SnPb2Se3 (P-3m1): setting the volume per atom by pressure

The goal is the pressure at which SnPb2Se3 (P-3m1) has a volume per atom of 27.28 Å³, to within 0.09 Å³. Runs use r2SCAN in the unnamed plane-wave code. Runs are only possible at the settings 0, 1, 2, 3 and 4 GPa.

Starting at 0 GPa, the result is 28.75 Å³. So far the result is too high. It is known that pressure lowers the volume per atom, so 1 GPa is the next setting to try. It gives 28.22 Å³. A linear estimate from the last two points puts the target near 2.8 GPa. We run at 3 GPa, the closest setting, and get 27.29 Å³. With this result inside the tolerance, the search is complete.